### Matching a target minimum direct gap within a set of crystals that contain oxygen

We want to find, among 9 crystals that contain oxygen, one whose minimum direct gap is 4.630 eV to within 0.100 eV. Each candidate is calculated in turn with PBEsol in GPAW 26.7.0. Below is the formation energy of every candidate as obtained in earlier calculations.

```
candidate,structure,formation energy (eV/atom)
CaHf2PbO6,P4mm,-2.92
Cs3Rb5O4,Cm,-0.99
Na3Ag3I2O2,P-4m2,-0.76
SrTi2PbO6,Fm-3m,-2.79
Mg2SnO4,spinel,-2.31
YScHf2O7,C2,-3.46
YOF,R-3m,-3.96
Tl2TeO3,C2/m,-0.86
TiSiO4,P2,-2.87
```

Since earlier results for crystals that contain oxygen show that those with a higher formation energy mostly have a smaller minimum direct gap, we let the formation energy guide which candidate comes next.

A first calculation for Mg2SnO4 gives a minimum direct gap of 2.038 eV.

Below target. The next choice is YOF, with a lower formation energy of -3.96 eV/atom. Its result is 4.979 eV.

A linear estimate based on the last two results points to a formation energy of about -3.76 eV/atom. Among the candidates still open, YScHf2O7 (-3.46 eV/atom) is nearest, giving 4.575 eV.

With this result the search is complete, as this crystal is the one we set out to find.